Choosing among crystals that contain nitrogen by their minimum direct gaps

The task is to find, among 14 crystals that contain nitrogen, one whose minimum direct gap is 0.942 eV to within 0.090 eV. Each candidate is calculated separately with PBEsol in Quantum ESPRESSO.

For each candidate the mean nearest-neighbour distance is already known from earlier calculations:

| candidate | structure | mean nearest-neighbour distance (Å) |
|---|---|---|
| Zr3N2O3 | Cmcm | 2.096 |
| CdCN2 | R-3m | 1.516 |
| Y2ScGaN4 | R-3m | 2.276 |
| Ba2NF | R-3m | 2.781 |
| AlGa3In2N6 | P31m | 1.949 |
| NaCNO | R3m | 1.511 |
| YAlIn2N4 | Pmm2 | 2.220 |
| Al2PN | Pmc2_1 | 2.025 |
| ScAl2GaN4 | P4mm | 2.014 |
| ZrZnAl2N4 | Pm | 1.924 |
| Na2NbNO6 | R32 | 1.674 |
| YSc2InN4 | I-4m2 | 2.237 |
| SiGe3Sn2N8 | C2/m | 1.946 |
| Al2AsN | Cm | 2.052 |

For crystals that contain nitrogen, earlier results show that mean nearest-neighbour distance and minimum direct gap mostly move in opposite directions: a larger mean nearest-neighbour distance usually means a smaller minimum direct gap. The choice follows from this.

The search starts with Y2ScGaN4, which gives 1.349 eV. Too high. A larger mean nearest-neighbour distance should help, so the next candidate is Ba2NF, with a mean nearest-neighbour distance of 2.781 Å. It gives 0.921 eV. No further crystals need to be checked, since this one is within the tolerance of the target.